I looked for the strain along a shortest lattice vector under uniaxial stress at which W2SeS3 (single layer) has a minimum direct gap of 1.534 eV, allowing 0.010 eV either way, using PBE in FLEUR. As it stands, we can compute results at 0, +1, +2 and +4 % and at no other settings.

I began at 0 %, which gave 1.741 eV. With the extreme setting of the first run giving too high a result, every remaining candidate lay on a single side of it. Of these, +2 % was tried next, and the calculation returned 1.644 eV. The last two runs, joined by a straight line, suggest about +4.3 %. At +4 %, the nearest setting available, the result was 1.538 eV. As this is within the tolerance, no further runs were needed. The search took three runs in total.